Finding a crystal with a target electron affinity among films with (110) faces

Which of 12 films with (110) faces has an electron affinity of 3.814 eV, within 0.090 eV? We calculate the electron affinity one candidate at a time with PBEsol in GPAW 26.7.0.

The table lists the band gap for each candidate, taken from earlier calculations.

```
candidate       crystal structure                    film  band gap (eV)
Cs5I2Cl3(110)                   –  14 Å, I at the surface          3.306
LiCl(110)               rock salt                   5.4 Å          4.633
LuNbO4(110)              I4_1/amd                   7.6 Å          3.581
Ba2PtH6(110)                 Cmce                   5.4 Å          1.981
LaSO(110)                    Cmce                  10.7 Å          1.712
LiZn2CuP2(110)                  –  8 Å, Cu at the surface          0.590
MgTe2(110)                   Pa-3                   7.4 Å          0.911
InP(110)              zinc blende                   6.2 Å          0.513
CuI(110)              zinc blende                  10.6 Å          1.554
Cs2NiO2(110)               I4/mmm                  12.3 Å          0.962
NaTlGeF6(110)               F-43m                   8.8 Å          5.155
In3As2P(110)               C222_1                  17.1 Å          0.825
```

Among films with (110) faces, a larger band gap has mostly gone with a smaller electron affinity in earlier results, and the search uses this as a guide. We begin with In3As2P(110), which gives 4.060 eV. Too high. The next choice is Cs2NiO2(110), whose band gap of 0.962 eV is larger, and its result is 2.674 eV. The value is short of the target, so we pick MgTe2(110), whose band gap is smaller at 0.911 eV. The calculation gives 3.854 eV. The result is close enough to 3.814 eV, and this crystal completes the search.